## Search among films that contain indium for a given surface energy

Problem: which of 12 films that contain indium has a surface energy of 0.43 J/m², within 0.08 J/m²? The surface energy is calculated with PET-OMAD-S in UPET, one candidate at a time. Previous calculations provide the mean nearest-neighbour distance of all candidates. They are collected in the following table.

| candidate | crystal structure | film | mean nearest-neighbour distance (Å) |
|---|---|---|---|
| GaIn2AsP2(010) | Imm2 | 6.2 Å | 2.480 |
| ScInN2(11-20) | R-3m | 4.9 Å | 2.177 |
| In2SbP(11-20) | P3m1 | 8.7 Å | 2.598 |
| InN(11-20) | wurtzite | 5.3 Å | 2.089 |
| Ga3InSbAs3(010) | Cm | 8.3 Å | 2.493 |
| Al2In3P5(11-20) | R3m | 4.1 Å | 2.381 |
| In5Sb3As2(100) | I-4m2 | 6.9 Å | 2.715 |
| Sc2InN3(10-10) | P-3m1 | 5.6 Å | 2.044 |
| Cs2InAgF6(110) | Fm-3m | 6.4 Å | 2.274 |
| InCuO2(11-20) | R3m | 5.2 Å | 1.925 |
| In3As2P(010) | Imm2 | 19.0 Å | 2.573 |
| InCuTe2(010) | C2/m | 4.1 Å | 2.496 |

In earlier results for films that contain indium, the mean nearest-neighbour distance and the surface energy mostly move in opposite directions: a larger mean nearest-neighbour distance, a lower surface energy. This trend guides the search among the candidates.

First candidate: Sc2InN3(10-10), with 2.75 J/m². Too high. Next is a crystal with a larger mean nearest-neighbour distance, namely In5Sb3As2(100) (2.715 Å), which gives 0.47 J/m². The result is within the tolerance, so this is the crystal that was looked for.